This part of the report searches for the biaxial strain in the (11-20) plane that gives GaP (wurtzite) a minimum direct gap of 1.60 eV, within 0.02 eV, based on calculations with G0W0@PBE in ABINIT 10.8.3. Before these calculations, the structures of the crystals had been relaxed with a different method, PBEsol. Only the settings 0, +1.5, +3 and +4.5 % were available for the runs.

At 0 %, the first calculation gives 2.05 eV.

Run one used an end setting and came out too high. That leaves settings on one side only. Next is +1.5 %, which gives 1.99 eV.

Since the last change moved the value the right way but not far enough, I went further to +3 %, where the result is 1.89 eV.

The previous step went the right way without getting far enough, and so the next run at +4.5 %, further on, gives 1.60 eV.

That is within the tolerance, so this run concluded the search.